This memo sets out a search for the biaxial strain in the (0001) plane giving Ga2Ge2Te5 (P-3m1) a volume per atom of 26.02 Å³ within 0.07 Å³, using r2SCAN+rVV10 calculations in the unnamed code. Calculations can only be run at the following settings: -2.4, -1.2, 0, +1.2 and +2.4 %.

The initial run was made at 0 % and gave 26.83 Å³. The value so far is too high. Since stretching a crystal usually gives it more volume, the next setting is −1.2 %, on the side this indicates. It gives 26.45 Å³. A straight line through the last two runs reaches the target at about −2.6 %. The nearest available setting is −2.4 %, which gives 26.06 Å³. This is within tolerance of the target, so the search ends after three runs.